BeCdNCl (P3m1): finding the pressure that gives the wanted volume per atom

At which pressure does the volume per atom of BeCdNCl (P3m1) come to 14.90 Å³, within 0.20 Å³? We run PBEsol calculations in VASP to find out. We restrict the search to 0, 5, 10 and 20 GPa, since the setup allows runs at these settings only.

At 0 GPa, the first calculation yields 17.18 Å³. The last run leaves the value too high. It is known that pressure lowers the volume per atom. Accordingly, the next run takes 10 GPa, giving 14.89 Å³. The result matches 14.90 Å³ within the tolerance, and the search stops after two runs.